The aim here is to find the pressure at which the mean nearest-neighbour distance of NbW2Mo (Pm) reaches 2.750 Å, to within 0.001 Å. This was done with calculations using r2SCAN in GPAW 26.7.0. It should be said that runs could only be carried out at 0, 2, 4 and 6 GPa, and no intermediate settings were considered.

Starting at 0 GPa gives a value of 2.757 Å. It is known that pressure usually brings the atoms closer together. As the result up to this point was too high, this pointed towards 4 GPa, which gave 2.744 Å. A linear estimate from the last two runs puts the target at roughly 2.2 GPa, so the next run was at 2 GPa, the closest setting available. It gives 2.750 Å. This lies close enough to the target of 2.750 Å, and the search was therefore stopped after three runs.